This section follows a search among 10 crystals of the Cu3Au type for a bulk modulus of 55 GPa, within 5 GPa, in which the candidates are calculated one at a time with EAM in LAMMPS 22 Jul 2025.

Previous calculations have already established the volume per atom of the candidates, and these values are listed here.

```
candidate  volume per atom (Å³)
Co3Cu                     11.29
Cu3Ag                     13.27
NiPd3                     14.00
Co3Ag                     12.89
Co3Au                     12.61
CoAg3                     15.63
AlPb3                     27.37
TiAg3                     17.30
Al3Pb                     21.54
Al3Ni                     13.73
```

Earlier results for crystals of the Cu3Au type show that those with a larger volume per atom mostly have a lower bulk modulus. This guides the choice among the candidates.

A first calculation, for Cu3Ag, gives 146 GPa. Being too high, this points towards a larger volume per atom. The candidate Al3Pb, with a volume per atom of 21.54 Å³, gives 56 GPa. The value lies within the tolerance, so this is the crystal the search was meant to find.